**NaYAsBr (R3m): thickness of a film with (11-20) faces required for a target surface energy**

For NaYAsBr (R3m), the thickness of a film with (11-20) faces giving a surface energy of 0.779 J/m² within 0.005 J/m² is located with LDA calculations in the unnamed plane-wave code. Calculations are available only at 4.1, 8.2, 12.4 and 16.5 Å.

The calculation at 16.5 Å comes first and gives 0.797 J/m². The value from the first run, made at an extreme setting, exceeds the target. The search therefore moves to the settings on one side, starting with 8.2 Å, which gives 0.778 J/m². This is within tolerance of the target, and the search ends.